This section searches 9 crystals that contain rhodium for one with a density of states near the Fermi level of 0.68 states/eV per atom, within 0.03 states/eV per atom, calculating one candidate at a time with PBE in Elk 10.4.9. All calculations use structures relaxed beforehand with PBEsol.

Below, each candidate appears with its known mean atomic mass.

```
candidate,structure,mean atomic mass (u)
RhRu5,P-6m2,101.4
NiRhRu2,P3m1,90.9
Li2InRh,F-43m,57.9
Hf2VRh,P4/mmm,127.7
TiRh3,Cu3Au type,89.1
Rh3Ru7,P-6m2,101.6
Rh2P,antifluorite,78.9
Al4CoRh,P4/mmm,45.0
AlRh,R-3m,64.9
```

Earlier results for crystals that contain rhodium show that those with a higher mean atomic mass mostly also have a higher density of states near the Fermi level. This guides the choice of candidates.

The search begins with Al4CoRh, which gives 0.44 states/eV per atom. With the value below the target, AlRh is tried next for its higher mean atomic mass of 64.9 u. The result is 0.70 states/eV per atom. That is close enough to 0.68 states/eV per atom, so the search stops after two runs.